Using MACE-MPA-0 in MACE 0.3.16, the biaxial strain in the (11-20) plane is varied until the volume per atom of ZnO (wurtzite) lies within 0.02 Å³ of 12.32 Å³. Only the settings -1, 0, +1 and +2 % were available for the runs.

At 0 %, the first run yields 12.42 Å³. So far the result is too high, and because stretching a crystal usually gives it more volume, the search moves to −1 %. There the calculation gives 12.31 Å³. Here the target of 12.32 Å³ is met within the tolerance, after two runs in total.